This page records a search for the biaxial strain in the (001) plane at which the in-plane stress of GaIn3N4 (Pm) comes to −1.6 GPa, with a tolerance of 0.3 GPa. All runs use PBE in Quantum ESPRESSO. Only the settings -1.5, -0.75, +0.75 and +1.5 % are available for runs.

The search begins with a run at +1.5 %, giving 3.3 GPa. The current value is too high. It is known that more stretching needs more tensile stress, so −0.75 % is the sensible next step. The run at −0.75 % gives −1.8 GPa. That is close enough to the target of −1.6 GPa, and the search stops after two runs. By interpolation between the runs, exactly −1.6 GPa would fall at about −0.662 %.